From a set of 16 crystals that contain mercury, a crystal with a density of 4.9 g/cm³ is sought, with a tolerance of 0.3 g/cm³. The density is computed for one candidate at a time using TPSS in VASP. The table below gives the known mean atomic mass of every candidate.

```
candidate          structure  mean atomic mass (u)
Hg3Te2Se                Imm2                   156
Hg2SeS                  P3m1                   128
ZnHgTeSe                 R3m                   118
Mg3HgSe2S2              P3m1                    62
ScInHgC2               P-4m2                    77
HgPb4S5                I-4m2                   119
ZnHg3             Cu3Au type                   167
HgZnTe2                 P3m1                   130
Hg3TeSeS                P3m1                   140
KHgF3       cubic perovskite                    59
Mn2Hg2N                 Cmmm                   105
Hg2SeS                  R-3m                   128
CuHg               CsCl type                   132
Cd4HgS5                I-4m2                    81
Cd2HgSeS2               P3m1                    95
Zn2HgSeS2               P3m1                    79
```

Among crystals that contain mercury, a higher mean atomic mass has mostly been found together with a higher density in earlier results, and the search is directed accordingly.

The first candidate is CuHg, whose density comes out as 13.5 g/cm³.

Since the result exceeds the target, the next candidate should have a lower mean atomic mass. KHgF3, at 59 u, is selected and yields 5.1 g/cm³.

This is the crystal that was sought, and the search concludes here.